Among 10 crystals that contain hafnium, we look for one with a mean nearest-neighbour distance of 2.25 Å within 0.02 Å. MACE-MPA-0 calculations in MACE handle one candidate after the other.

The following table gives the known mean atomic mass for all candidates.

| candidate | structure | mean atomic mass (u) |
|---|---|---|
| Hf3Sn3N8 | Imm2 | 71.7 |
| BaSrHf2O6 | Fm-3m | 67.8 |
| Zr2Hf2NbO10 | R-3m | 52.8 |
| Hf5CN4 | R-3m | 96.0 |
| HfAlCo2 | P4/mmm | 80.8 |
| SrCaHf4Sn2O12 | I4/mmm | 63.6 |
| HfS | WC type | 105.3 |
| BaEuHfTiO6 | F-43m | 61.2 |
| Zr5HfN6 | P-6m2 | 59.9 |
| HfGeN2O | Cc | 59.0 |

For crystals that contain hafnium, earlier results link a higher mean atomic mass to a larger mean nearest-neighbour distance in most cases, and the choice of the next candidate follows this trend.

The first candidate is HfAlCo2, with a mean nearest-neighbour distance of 2.59 Å. To bring the value down, the next candidate is Zr2Hf2NbO10, with a lower mean atomic mass of 52.8 u. It gives 2.18 Å. A linear estimate from the last two results places the target near a mean atomic mass of 57.6 u. The closest remaining candidate is HfGeN2O, at 59.0 u, which yields 1.85 Å. The rule of thumb fails for HfGeN2O, whose result moves away from the target. Other factors besides the mean atomic mass matter. To raise the value, the next candidate is BaSrHf2O6, with a higher mean atomic mass of 67.8 u. It gives 2.26 Å. That matches the target of 2.25 Å within the tolerance, and the search ends after four runs.